Lattice parameter a across crystals of space group Pm-3n and the search for a target value

Which of these 12 crystals of space group Pm-3n has a lattice parameter a of 4.7554 Å, within 0.0300 Å? To find out, I calculate the lattice parameter a for one candidate at a time with PBEsol in Quantum ESPRESSO. For every candidate the mean atomic mass is already available, as shown in the following table.

| candidate | mean atomic mass (u) |
|---|---|
| V3Rh | 63.93 |
| RuW3 | 163.15 |
| Zr3Hg | 118.57 |
| VGe3 | 67.21 |
| Nb3Pb | 121.48 |
| Ti3Sb | 66.34 |
| Ta3Al | 142.46 |
| AgMo3 | 98.93 |
| Ta3Sn | 165.39 |
| Ru3As | 94.53 |
| V3Co | 52.94 |
| Fe3Si | 48.91 |

For crystals of space group Pm-3n, earlier results suggest that the mean atomic mass and the lattice parameter a mostly rise together: a higher mean atomic mass tends to mean a larger lattice parameter a. I chose the candidates with this in mind. The first calculation, for Ti3Sb, gave 5.1520 Å. Too high, so the search moved to a lower mean atomic mass. The next candidate, Fe3Si with 48.91 u, gave 4.4497 Å. Drawing a straight line through the last two results, the target should lie near a mean atomic mass of 56.50 u. The closest remaining candidate is V3Co (52.94 u), which gave 4.5868 Å. The result lies below the target. The next candidate was V3Rh, with a higher mean atomic mass of 63.93 u, and it gave 4.7174 Å. The short version is that the search found nothing. Its guiding rule and the values we have so far point to a mean atomic mass between 63.93 u and 66.34 u for the crystal we are after. Among the candidates still untried, none has a value in that interval. Of everything we computed, V3Rh was nearest, at 4.7174 Å.